The aim is to find the strain along [0001] under uniaxial stress at which the maximum zone-centre phonon frequency without LO shift of Na6BiSb (P-6m2) reaches 204.20 cm⁻¹, within 0.80 cm⁻¹. Calculations with PBEsol in VASP are used. Results can be obtained for -1, 0, +1 and +2 %, but not for intermediate or other settings.

The first run, at 0 %, gives 197.14 cm⁻¹. This lies below the target. To find the direction, a second run is made at +2 %, which gives 188.66 cm⁻¹.

A straight line through the two latest results meets the target near −1.7 %, so −1 % is run next. It gives 203.79 cm⁻¹. The result is within tolerance, which ends the search after three runs.

The runs described above are collected below in the order performed.

| strain (%) | max. phonon at Γ, no LO shift (cm⁻¹) |
|---|---|
| 0 | 197.14 |
| 2 | 188.66 |
| −1 | 203.79 |